Finding a crystal with the right band gap among crystals of 5 elements

Which of 10 crystals of 5 elements has a band gap of 1.2 eV, within 0.1 eV? We calculate the band gap with BLYP in SIESTA 5.4.2, one candidate at a time. The structures used here were relaxed beforehand with r2SCAN, another method.

Before starting, it helps to list what we already know: the mean atomic mass of every candidate.

| candidate | structure | mean atomic mass (u) |
|---|---|---|
| Al2In3AsP2N2 | Pm | 56.33 |
| Hf6Ta2Si2GeC | C2 | 131.14 |
| K2SrNiN6O12 | Fm-3 | 22.75 |
| Sc3Al3Ga5BN12 | P31m | 30.97 |
| Ti2Cr2CuAgS8 | Imm2 | 44.83 |
| In6Ni2CuAg3Au3 | R3 | 118.96 |
| In6NiCu2Ag3Au3 | R3 | 119.28 |
| Sc3Al3In5BN12 | P31m | 40.37 |
| Mg2Ge2SeC2S | Fmm2 | 41.12 |
| CsRbK2Nb4O12 | I4/mmm | 43.01 |

Among crystals of 5 elements, earlier results show that the band gap is mostly smaller when the mean atomic mass is higher. This guides our choice of candidate. Our first calculation is for Ti2Cr2CuAgS8, with a result of 0.0 eV. Too low. The next candidate should have a lower mean atomic mass, so we take K2SrNiN6O12, at 22.75 u, and get 1.3 eV. This lies within the tolerance, so the search ends with this crystal.